This entry documents a search among 10 point defects in crystals that contain sulfur for a change in volume per atom of -1.468 % (tolerance 0.100 %), evaluating candidates individually with PBE+D3 in SIESTA.

Values of distance to the site's neighbours from earlier calculations are available for all candidates and are shown here.

\begin{tabular}{lrrr}
\hline
candidate & crystal structure & defect & mean distance to neighbours (Å) \\
\hline
Zn2SeS & R3m & 25\% P & 2.3325 \\
ZnHgS2 & P3m1 & 4.17\% Sb & 2.6356 \\
Mg2Hg2SeS3 & P3m1 & 25\% Al & 2.4202 \\
SnSeS & P-3m1 & I-doped, cell of 24 atoms & 3.0724 \\
ZnCd2SeS2 & Imm2 & 10\% In & 2.5904 \\
Cu2ZnSnS4 & I-4 & 6.25\% Cl & 2.5836 \\
Ga2SeS & R3m & Sb-doped, cell of 28 atoms & 2.6302 \\
Zn2CdS3 & I-4m2 & Au-doped, cell of 30 atoms & 2.4764 \\
Cd4Se3S & Cm & 8.33\% As & 2.6036 \\
Cd4SeS3 & P-43m & P-doped, cell of 32 atoms & 2.5048 \\
\hline
\end{tabular}

For point defects in crystals that contain sulfur, earlier results indicate that distance to the site's neighbours and change in volume per atom mostly rise together. Candidates with a larger distance to the site's neighbours are therefore expected to have a larger change in volume per atom.

Calculated first, Cd4Se3S with 8.33% As has a change in volume per atom of -0.181 %. To bring the result down, a crystal with a smaller distance to the site's neighbours is chosen, namely Mg2Hg2SeS3 with 25% Al at 2.4202 Å, and it yields -1.533 %. As the result falls within the tolerance, this crystal is the one the search was for.